**Finding a target maximum gap near the Fermi level among platinum-doped crystals**

The task was to find a crystal with a maximum gap near the Fermi level of 0.462 eV, within 0.070 eV, among 13 platinum-doped crystals. Calculations used r2SCAN+rVV10 in the unnamed plane-wave code, one crystal after another.

Earlier calculations gave the distance to the site's neighbours of each candidate. The table lists them.

```
candidate	crystal structure	defect	mean distance to neighbours (Å)
GaN	zinc blende	Pt-doped, cell of 54 atoms	2.10
Zr3Ni3Sb4	I-43d	Pt-doped, cell of 40 atoms	2.74
Si3N4	P6_3/m	Pt-doped, cell of 42 atoms	2.00
SiO2	P4_2/mnm	Pt-doped, cell of 48 atoms	1.94
GeO2	P4_2/mnm	Pt-doped, cell of 24 atoms	1.97
SnS2	CdI2 type	Pt-doped, cell of 27 atoms	2.40
ScNiSb	half-Heusler	Pt-doped, cell of 48 atoms	2.70
HfS2	CdI2 type	Pt-doped, cell of 27 atoms	2.43
CdSiP2	I-42d	Pt-doped, cell of 40 atoms	2.36
BiFeO3	R3c	Pt-doped, cell of 40 atoms	2.05
HgSe	P3_221	Pt-doped, cell of 24 atoms	2.47
SrTiO3	I4/mcm	Pt-doped, cell of 40 atoms	1.99
Hf3N4	I-43d	Pt-doped, cell of 28 atoms	2.34
```

We relied on a trend seen in platinum-doped crystals. Where the distance to the site's neighbours was larger, the maximum gap near the Fermi level was mostly smaller. The next candidate was picked on that basis.

First came Pt-doped BiFeO3. Its maximum gap near the Fermi level was 1.148 eV. This was too high. We picked Pt-doped Hf3N4, with a larger distance to the site's neighbours of 2.34 Å. The result was 0.759 eV. We drew a straight line through the last two results. It reached the target at a distance to the site's neighbours of about 2.56 Å. The closest remaining candidate was Pt-doped HgSe (2.47 Å). It gave 0.495 eV. This was the crystal we were looking for. The search stopped.